# Search over biaxial strain in the (001) plane for the density of AlPt3 (Cu3Au type)

AlPt3 (Cu3Au type), density. Want 17.332 g/cm³, within 0.030 g/cm³. Will scan biaxial strain in the (001) plane. PBEsol calculations in GPAW. Settings are limited to -1.6, -0.8, 0, +0.8 and +1.6 %. Other values cannot be run.

Run 1, at -1.6 %, gives 17.718 g/cm³. Value too high at this point. Stretching a crystal usually lowers its density, so we try -0.8 % next. The run gives 17.583 g/cm³. From a straight line through the last two results: about +0.69 %. Nearest setting, +0.8 %, gives 17.325 g/cm³. This is within the tolerance of the target. The search ends.